Which strain along [0001] under uniaxial stress brings the transverse strain of Ta2Mo2CN3 (P3m1) to 0.13 % within 0.03 %? PBEsol runs in VASP decide it. Choice of setting is restricted to -1, -0.5, +0.5 and +1 %.

Start at +0.5 %, giving −0.12 %. A crystal that is stretched in one direction usually shrinks across it. With the value too low, this points to −1 %, which gives 0.26 %. A straight line through the last two results points to about −0.49 %. −0.5 % is the nearest setting and gives 0.13 %. This lies within tolerance. No further runs are needed.